Using r2SCAN in VASP, we look for the biaxial strain in the (100) plane at which the in-plane stress of SiGeSn (Imm2) equals −2.48 GPa to within 0.20 GPa. We can run the calculation at -1.6, -0.8, +0.8 and +1.6 %, and at no other setting.

A first run at +0.8 % yields 1.15 GPa.

The result so far is too high, and more stretching needs more tensile stress. On that basis the search continues with −0.8 %, which returns −1.26 GPa.

Following a straight line through the last two runs leads to roughly −1.61 %. The closest available setting, −1.6 %, yields −2.56 GPa.

With this result inside the tolerance, the search is complete. It took three runs in total.

The runs discussed above are listed in the table that follows, in the order they were performed.

| strain (%) | in-plane stress (GPa) |
|---|---|
| 0.8 | 1.15 |
| −0.8 | −1.26 |
| −1.6 | −2.56 |